The aim is to determine at which biaxial strain in its plane the band gap of SnSe (single layer) reaches 0.650 eV, within 0.008 eV. This is addressed with calculations at the PBEsol level in GPAW 26.7.0. Calculations are available only at -2, -1, 0, +1 and +2 %.

Starting at +1 %, the calculation gives 0.798 eV. The value lies above the target, but with only one point the direction in which to proceed is undetermined. A run at +2 % gives 0.902 eV. A linear estimate from the last two runs places the target at about -0.4 %. The run is made at 0 %, the nearest available setting, and gives 0.708 eV.

A straight line through the last two runs reaches the target at about -0.6 %. The nearest available setting lies at -1 %, where the result is 0.665 eV. The result approached the target without reaching it, so the search continues in the same direction. At -2 % the value is 0.645 eV. The value is thus close enough to the target of 0.650 eV, and the search concludes. If interpolated between the runs, a value of exactly 0.650 eV is obtained at approximately -1.75 %.